# Which biaxial strain in the (010) plane gives Sr4IrRuO8 (C2/m) the wanted density

At which biaxial strain in the (010) plane does the density of Sr4IrRuO8 (C2/m) reach 6.91 g/cm³, within 0.01 g/cm³? This is answered with PBEsol calculations in VASP. The accessible settings are limited to -3, -2, -1 and 0 %, and no intermediate values can be run.

A first run at 0 % yields 6.76 g/cm³. So far the result is too low, and stretching a crystal usually lowers its density. This points to -1 % as the next setting, which yields 6.83 g/cm³. From a linear estimate through the last two runs, the target lies near -2.1 %. The run at -2 %, the closest available, gives 6.91 g/cm³. That result lies within the tolerance, so the search stops here after three runs.